**Search for a given effective hole mass in crystals of three elements**

Aim: among 10 crystals of three elements, find one with an effective hole mass of 0.593 mₑ, within 0.070 mₑ. Candidates are calculated one by one with GLLB-SC in GPAW. Before these calculations, the crystal structures had been relaxed with PBEsol.

From earlier calculations, the candidates have the following band gaps:

```
candidate  structure  band gap (eV)
GaAl3N4         C2/m          4.397
CaMg2Sb2       P-3m1          1.724
ZnCd3Te4        P3m1          1.439
LiGaTe2        I-42d          2.756
Al3GaSb4       P-4m2          1.475
MgCO3           R-3c          8.511
Ge2SiN4          R3m          3.732
TiSi2C3        I-4m2          1.720
ZrTiS4           I-4          2.841
Ga3P2N        Cmc2_1          2.638
```

Since a larger band gap has mostly meant a larger effective hole mass for crystals of three elements in earlier results, the next candidate is picked by its band gap.

The first candidate, MgCO3, gives 3.401 mₑ. To come down, the next choice is Ga3P2N, whose band gap of 2.638 eV is smaller. It gives 0.561 mₑ. With this result the search has found its crystal, after two runs.